At which pressure does the lattice parameter b of MgZnO2 (C2/m) come to 2.976 Å, within 0.003 Å? r2SCAN+D3(BJ)-ATM calculations in the unnamed code were used to find out. Runs were restricted to 0, 2.5, 5, 7.5 and 10 GPa.

The first run, at 0 GPa, gave 2.991 Å. It was known that pressure usually shortens the lattice parameters. As the current value was too high, the search moved to 5 GPa, which gave 2.965 Å. A straight line through the last two runs reached the target at about 2.9 GPa. The nearest available setting was 2.5 GPa, which gave 2.977 Å. The tolerance was met, and the search ended here.